The question is which biaxial strain in the (0001) plane gives MgZnO2 (R-3m) a mean nearest-neighbour distance of 2.103 Å, to within 0.002 Å. I answered it with LDA calculations in VASP. Runs are only available at 0, +1.5, +3 and +4.5 %.

I started at +3 % and got 2.119 Å.

The value is too high, and since stretching a crystal usually moves its atoms apart, the next run uses +1.5 %. It gives 2.103 Å. This is within the tolerance, and the search is done.